# Biaxial strain in the (0001) plane required for a target density in SiC (wurtzite)

The question addressed is at which biaxial strain in the (0001) plane the density of SiC (wurtzite) comes to 3.215 g/cm³, within 0.006 g/cm³. It is answered with PBE calculations in Quantum ESPRESSO 7.5. Calculations can be carried out at -0.75, 0, +0.75 and +1.5 % and at no other settings.

The first run, at 0 %, gives 3.174 g/cm³. The value obtained so far is too low. Since stretching a crystal usually lowers its density, -0.75 % was run next, and 3.217 g/cm³ was obtained. The tolerance is met, and the search is concluded after two runs.